# Which of the crystals that contain zinc has the band gap we need

Here is how I searched 13 crystals that contain zinc for a band gap of 2.6 eV, to within 0.1 eV. Each candidate was calculated separately with rSCAN in GPAW. The atomic positions and cells were taken from a prior r2SCAN relaxation.

I already had the mean atomic mass for all of them:

```
candidate       structure  mean atomic mass (u)
ZnCdTe2              P3m1                108.25
Zn4SeS3                Pm                 54.58
Ca3ZnO4             P-6m2                 31.20
Mg3Zn3Se5S             Cm                 58.00
Zn2BiBr              R-3m                104.91
Zn2Ge        antifluorite                 67.80
ZnIn2Te4            I-42m                115.06
Cu2ZnSnS4             I-4                 54.93
ZnHgTeSe              R3m                118.14
Mg2ZnCd3Te6          C222                101.40
ZnF2               rutile                 34.46
TiZnCuAgS4            I-4                 51.61
ZnS           zinc blende                 48.72
```

The choice was guided by earlier results on crystals that contain zinc: those with a higher mean atomic mass mostly have a smaller band gap.

The first candidate was Cu2ZnSnS4. Its band gap is 0.5 eV.

As the last result was too low, the search moved to a lower mean atomic mass and took ZnF2 (34.46 u), giving 4.2 eV.

From a linear estimate based on the last two results, the target should be near a mean atomic mass of 43.31 u. The closest remaining candidate is ZnS, at 48.72 u, which gave 2.7 eV.

So this is the crystal I was looking for, and I stopped after three runs.